### Matching a target formation energy within crystals that contain nickel

The task is to find, among 9 crystals that contain nickel, one with a formation energy of -0.2705 eV/atom to within 0.0300 eV/atom. I run PBEsol in SIESTA for one candidate after another.

The candidates and their known mean atomic mass are as follows.

\begin{tabular}{lrr}
\hline
candidate & structure & mean atomic mass (u) \\
\hline
Co8NiRu & P3m1 & 63.1 \\
NiAuPd2 & P3m1 & 117.1 \\
BaNi2GeAs & C2/m & 80.5 \\
InCo2Ni & I4/mmm & 72.8 \\
Ni2Si & P6\_3/mmc & 48.5 \\
InNiSn & half-Heusler & 97.4 \\
Al4NiAg3 & R3 & 61.3 \\
TiCo2NiSi2 & Pmc2\_1 & 46.8 \\
Ni3Sn2BiSb & Cm & 106.3 \\
\hline
\end{tabular}

The choice follows what earlier results show for crystals that contain nickel, namely that the formation energy tends to rise with the mean atomic mass.

1. First I calculate InCo2Ni and get 0.1998 eV/atom.
2. Too high, so I move to a lower mean atomic mass and pick TiCo2NiSi2 (46.8 u). The result is -0.6593 eV/atom.
3. Linear estimate from the last two runs: a mean atomic mass of about 58.6 u. Of those left, Al4NiAg3 (61.3 u) is nearest and gives -0.1613 eV/atom.
4. That is too high, so I take a crystal with a lower mean atomic mass next: Ni2Si, whose mean atomic mass is 48.5 u. It gives -0.5939 eV/atom.

No untried candidate has a mean atomic mass in the window from 48.5 u to 61.3 u, which is where the results and the search rule point. I therefore end the search after four runs. The nearest value came from Al4NiAg3: -0.1613 eV/atom.